### Setting the band gap of MgCd2Te2Se (Cm) by varying the thickness of a film with (010) faces

Calculations with PBEsol in GPAW are used to find the thickness of a film with (010) faces at which the band gap of MgCd2Te2Se (Cm) equals 1.61 eV within 0.04 eV. The calculations start from structures already relaxed with r2SCAN. The available settings are 4.5, 6.7, 9 and 11.2 Å. No other setting can be run.

A first run at 6.7 Å yields 1.84 eV. Too high, but the direction is not yet clear from a single run. A second run at 4.5 Å gives 2.45 eV. That moved away from the target. The next run is on the other side, at 9 Å, and gives 1.77 eV. Still short of the target in the right direction, the search continues at 11.2 Å. It gives 1.63 eV. This is within the tolerance. The search is complete after four runs.

The following table gathers these runs in the order in which they were made.

```
thickness (Å)  band gap (eV)
6.7                     1.84
4.5                     2.45
9                       1.77
11.2                    1.63
```